The search covers 11 crystals of space group I-42m. For each candidate, UPET 0.3.1 calculates the elastic constant C11 with PET-OMat-S. The target is 200.52 GPa, with a tolerance of 6.00 GPa.

Each candidate has a volume per atom from earlier calculations. These values are collected in the following table.

| candidate | volume per atom (Å³) |
|---|---|
| Na3BiO4 | 17.8 |
| CoCu2GeTe4 | 26.7 |
| GaAgHg2Se4 | 28.2 |
| MgCu2SiSe4 | 22.5 |
| GaAgHg2S4 | 24.5 |
| ZnGa2SnN4 | 12.8 |
| BeHg3O4 | 14.6 |
| Mg3BeO4 | 10.8 |
| GaAgHg2Te4 | 34.3 |
| NaZn2AlTe4 | 32.3 |
| CaBe3O4 | 9.0 |

Earlier results cover crystals of space group I-42m. They show that a larger volume per atom mostly comes with a lower elastic constant C11. The workflow uses this to pick candidates.

The first calculation is for MgCu2SiSe4. The elastic constant C11 is 84.38 GPa.

The value falls short of the target. A crystal with a smaller volume per atom is chosen next: Mg3BeO4, at 10.8 Å³. It gives 197.51 GPa.

This crystal meets the tolerance. The search among candidates is complete.